Candidates from a set of 11 crystals that contain molybdenum are calculated in turn, with PBE in VASP, until one has a static permittivity within 0.9 of 38.7.

The minimum direct gap of each candidate is known from earlier calculations and is listed below.

| candidate | structure | minimum direct gap (eV) |
|---|---|---|
| CaMoO4 | I4_1/a | 3.376 |
| Ba2ZnMoO6 | Fm-3m | 2.346 |
| Li2ZrMoO6 | R3 | 2.720 |
| Li2MoSnO6 | R3 | 2.352 |
| Ca2MgMoO6 | I4/m | 2.373 |
| LiNbMoO6 | R3 | 2.604 |
| Li2HfMoO6 | R3 | 2.570 |
| NaAlMo2O8 | P2 | 2.393 |
| Li2TiMoO6 | R3 | 2.750 |
| SrHfMoO6 | F-43m | 1.377 |
| La2MoO6 | R-3 | 2.472 |

Among crystals that contain molybdenum, a larger minimum direct gap has mostly gone with a lower static permittivity in earlier results. The choice of candidates follows this.

Starting with CaMoO4, the result is 12.1. The value lies below the target. Next comes Li2TiMoO6, which has a smaller minimum direct gap, namely 2.750 eV, and gives 33.1. The last two results, taken on a straight line, point to a minimum direct gap near 2.583 eV. The next candidate is therefore Li2HfMoO6, at 2.570 eV, which gives 38.2. The result matches the target of 38.7 within the tolerance. This crystal is the one looked for.